At which biaxial strain in the (100) plane does the mean nearest-neighbour distance of FeOsBi2I2 (P2/m) reach 2.641 Å, within 0.003 Å? I answer this question with calculations using PBEsol in VASP. The available data are limited to the settings -1.5, 0, +1.5 and +3 %.

At 0 %, the starting point, the result is 2.598 Å. It is known that stretching a crystal usually moves its atoms apart. With the current value too low, this points me towards +1.5 %, where the result is 2.618 Å. From the last two runs, a linear estimate puts the target at roughly +3.2 %. At +3 %, the nearest available setting, the result is 2.640 Å. That is close enough to 2.641 Å, and the search is complete.

Every run mentioned above is listed in the next table, in the sequence in which I carried them out.

```
strain (%)  mean nearest-neighbour distance (Å)
0                                         2.598
1.5                                       2.618
3                                         2.640
```